This brief looks for the biaxial strain in the (010) plane at which HfTe5 (Cmcm) has a mean nearest-neighbour distance of 2.9069 Å, to within 0.0007 Å. The calculations use SevenNet-0+D3(BJ) and are run with SevenNet 0.13.0. For reference, the available settings are -2, -1, 0, +1 and +2 %, and no others.

The search starts at 0 %, with a result of 2.9117 Å.

This is too high. One run does not show which way to go, so a second run is made at +2 %. It gives 2.9066 Å. That is close enough to the target of 2.9069 Å, and the search stops here.